Calculations with PBEsol in VASP were used to establish the biaxial strain in the (001) plane at which HfMoCN (Pm) attained a volume per atom of 11.799 Å³, with a tolerance of 0.010 Å³. The grid of settings comprised 0, +0.5, +1 and +1.5 % only.

The first run, at 0 %, gave 11.662 Å³.

The value obtained so far was too low. Since stretching a crystal usually gives it more volume, the next run used +0.5 %, which gave 11.730 Å³.

A straight line through the last two runs reached the target at about +1.01 %. The nearest available setting was +1 %, which gave 11.798 Å³.

This lay close enough to the target of 11.799 Å³, and the search stopped after three runs.

The table below lists the complete set of runs, ordered as they were carried out.

| strain (%) | volume per atom (Å³) |
|---|---|
| 0 | 11.662 |
| 0.5 | 11.730 |
| 1 | 11.798 |